The question for CdSe (wurtzite) is at which strain along [0001] under uniaxial stress its maximum zone-centre phonon frequency without LO shift reaches 181.1 cm⁻¹, within 0.5 cm⁻¹. We answer it with PBEsol calculations in GPAW 26.7.0. The available settings are -2, -1, 0, +1 and +2 %, and any answer must come from this list.

The search begins at 0 %, with a result of 185.7 cm⁻¹. This is too high. A single run says nothing about which way the value moves, so we tried +2 % as well and got 180.8 cm⁻¹.

That meets the target of 181.1 cm⁻¹ within the tolerance, which ends the search after two runs. Interpolated between the calculated points, the value 181.1 cm⁻¹ is reached at roughly +1.88 %.